## A search of crystals that contain magnesium for a given shear modulus

Task: find which of 15 crystals that contain magnesium has a shear modulus of 108.0 GPa, within 2.0 GPa. Shear modulus is calculated one candidate at a time with PET-OMat-S in UPET.

The candidates and their mean nearest-neighbour distances, from earlier calculations:

| candidate | mean nearest-neighbour distance (Å) |
|---|---|
| Mg7ZnTe2Se6 (Amm2) | 2.60 |
| MgMnSeS (Pmm2) | 2.47 |
| MgSiAs2 (I-42d) | 2.45 |
| MgSnN2 (R-3m) | 2.25 |
| Mg3CdI2N2 (Cmm2) | 2.29 |
| Mg3AlSi8 (R-3m) | 2.52 |
| MgHf2IN3 (P4/mmm) | 2.29 |
| MgZnSe2 (Pca2_1) | 2.51 |
| Mg3SeS2 (I-4m2) | 2.49 |
| MgMnS2 (C2/m) | 2.61 |
| Y2MgC2 (P-6m2) | 2.33 |
| MgZnO2 (I-42d) | 1.99 |
| MgZnCd2Te3Se (Pm) | 2.68 |
| MgSn2Se2S (P-3m1) | 2.86 |
| CaMgSn2 (P4/mmm) | 3.29 |

The choice is guided by earlier results for crystals that contain magnesium: where the mean nearest-neighbour distance is larger, the shear modulus is mostly lower. First run: MgMnSeS, giving 16.0 GPa. The result is below target. Next is MgSnN2, with a smaller mean nearest-neighbour distance of 2.25 Å, giving 109.1 GPa. This is close enough to 108.0 GPa. The crystal sought has been found after two runs.